Among 12 crystals of space group P-43m, the target is a transverse speed of sound of 2.585 km/s to within 0.040 km/s. Calculations use Stillinger-Weber in LAMMPS and treat one candidate at a time. Earlier calculations already provide the volume per atom for each candidate. These values are:

```
candidate  volume per atom (Å³)
Cd3HgS4                    24.9
Zn4Te3Se                   26.9
Cd4Te3S                    31.5
Hg4TeS3                    27.1
Cd3HgSe4                   27.8
Hg4TeSe3                   29.5
Hg4Te3S                    31.3
ZnCd3Se4                   26.4
Zn3HgTe4                   29.6
CdHg3S4                    25.1
Cd3HgTe4                   33.9
Zn3CdTe4                   29.7
```

Among crystals of space group P-43m, a larger volume per atom has mostly gone with a lower transverse speed of sound in earlier results, and the search uses this as a guide.

1. First, Cd4Te3S is calculated. Its transverse speed of sound is 2.021 km/s.
2. The result falls short of the target. Moving to a smaller volume per atom, we take Hg4TeS3 (27.1 Å³), which gives 1.623 km/s.
3. Against expectation, Hg4TeS3 moves the result away from the target. The volume per atom is therefore not the only factor, and further candidates follow. To bring the value up, Cd3HgS4 is chosen for its smaller volume per atom of 24.9 Å³. It yields 2.576 km/s.

The target of 2.585 km/s is reached with Cd3HgS4, at 2.576 km/s, after three runs.